This search concerns BaSrFeBiO6 (F-43m) and its maximum atomic spin moment. The target is 2.58 μB, with a tolerance of 0.01 μB. The setting to vary is the biaxial strain in the (001) plane, and the runs use PBEsol in GPAW. Runs can be carried out at 0, +1.2, +2.4 and +3.6 % and at no other settings.

The search starts at 0 %. The result is 2.49 μB. The first run was made at a setting at one end of the range, and its value was too low, so only settings on one side remain. The next run therefore uses +1.2 %, which gives 2.51 μB. The value moved toward the target without reaching it. The search continues in the same direction at +2.4 %. It yields 2.53 μB. The change was in the right direction. It was too small. A run further on, at +3.6 %, gives 2.58 μB. This value is close enough to 2.58 μB. The search ends after four runs.

The following table collects every run described so far. The rows follow the order of the calculations.

| strain (%) | max. spin moment of an atom (μB) |
|---|---|
| 0 | 2.49 |
| 1.2 | 2.51 |
| 2.4 | 2.53 |
| 3.6 | 2.58 |